Choosing the biaxial strain in the (0001) plane for a target mean nearest-neighbour distance in Ca3SiGe5 (R3)

For Ca3SiGe5 (R3), we search for the biaxial strain in the (0001) plane that gives a mean nearest-neighbour distance of 2.6868 Å, with a tolerance of 0.0020 Å. The calculations use PBE in GPAW. You can pick from -2.4, -1.6, -0.8 and 0 %, and no other settings are possible for the runs.

The first setting is −2.4 %, which gives 2.6616 Å. It helps to remember that stretching a crystal usually moves its atoms apart. Our value is too low, so −0.8 % is the next setting on the right side, and it gives 2.6826 Å. The direction was right but the step was too small. Going on to 0 %, we get 2.6928 Å. The search ends without a match. The results for −0.8 % and 0 %, which sit next to each other, bracket the target of 2.6868 Å, yet both miss it by more than the tolerance. −0.8 % is closer, at 2.6826 Å, and a linear estimate puts the target at about −0.47 %.